## Target minimum direct gap in crystals that contain oxygen

We search 9 crystals that contain oxygen for a minimum direct gap of 7.341 eV, within 0.200 eV. One candidate is calculated at a time, with evGW@r2SCAN in VASP. Structure relaxation was done with HSE06 prior to the calculations listed here.

Each candidate's mean atomic mass is already known. It is listed below.

```
candidate,mean atomic mass (u)
LaAlAg2O4 (C2/m),55.70
Ba3ZnP2O (P4/mmm),79.33
ZrSnPb2O6 (Pmm2),72.03
Na2CO3 (P6_3/mmc),17.66
YScO3 (Pmn2_1),36.37
KNbO3 (P4mm),36.00
GeO2 (P4_12_12),34.88
CaTiO3 (I4/mcm),27.19
La2ScAlO6 (C2/m),44.58
```

The choice follows a trend seen in earlier results for crystals that contain oxygen. When the mean atomic mass is higher, the minimum direct gap is mostly smaller.

Candidate 1 is ZrSnPb2O6, with a result of 4.046 eV. This falls short. The next candidate, YScO3, has a lower mean atomic mass of 36.37 u. Its result is 4.496 eV. This is too low. So a crystal with a lower mean atomic mass is next: Na2CO3, with 17.66 u. It gives 7.252 eV. This is the crystal the search looked for.